# Quasiparticle mass enhancement screening across crystals of space group P6_3/mmc that contain aluminium

Among 10 crystals of space group P6_3/mmc that contain aluminium, a crystal with a quasiparticle mass enhancement of 1.265 ± 0.009 is sought. Candidates are calculated one by one with PBEsol+DMFT in w2dynamics 1.1.5 on the bands of Quantum ESPRESSO 7.5. Structures: relaxed with r2SCAN prior to the calculations reported here. The calculations assume a paramagnet at 600 K.

For each candidate, the maximum instantaneous d-shell moment from earlier calculations is as follows.

```
candidate,max. instantaneous moment of a d shell (μB)
Ti3AlN2,1.536
V2AlN,1.839
Ti2AlC,1.553
Nb2Al3Ni,1.740
ZrAlNi2,1.013
Ti3AlC2,1.530
Ti2AlN,1.553
Ta2Al3Rh,1.160
Al3Rh,1.109
Nb2AlN,1.692
```

Among crystals of space group P6_3/mmc that contain aluminium, a larger maximum instantaneous d-shell moment mostly goes with a larger quasiparticle mass enhancement, according to earlier results. The choice of the next candidate follows this trend. V2AlN is taken first. Result: 1.324. Too high. Moving to a smaller maximum instantaneous d-shell moment, Nb2AlN (1.692 μB) is calculated next and gives 1.101. From the last two results, a linear estimate places the target at a maximum instantaneous d-shell moment of about 1.800 μB. The candidate nearest to this is Nb2Al3Ni, with a maximum instantaneous d-shell moment of 1.740 μB. It gives 1.140. The closest result was that of V2AlN, 1.324. By the computed values and the search rule, the wanted maximum instantaneous d-shell moment lies between 1.740 μB and 1.839 μB. The list of untried candidates contains none in this range, and the search ends here without a match.